Li2S (antifluorite): thickness of a film with (111) faces required for a given ionisation energy

Calculations with PBEsol in Quantum ESPRESSO were used to find at which thickness of a film with (111) faces the ionisation energy of Li2S (antifluorite) came to 4.621 eV, within 0.005 eV. Only the settings 6.6, 9.9, 13.1 and 16.4 Å were open to calculation.

The run at 6.6 Å came first and gave 4.710 eV.

The value from the first run was too high, and that run had already used a setting at the limit of the range. This left settings on one side only. The run with 9.9 Å gave 4.660 eV.

The last step had gone the right way but not far enough, so the next run was made further on, at 13.1 Å. It gave 4.635 eV.

The change was in the right direction but too small. A run further along, at 16.4 Å, gave 4.618 eV.

With this value inside the tolerance, the search was complete after four runs.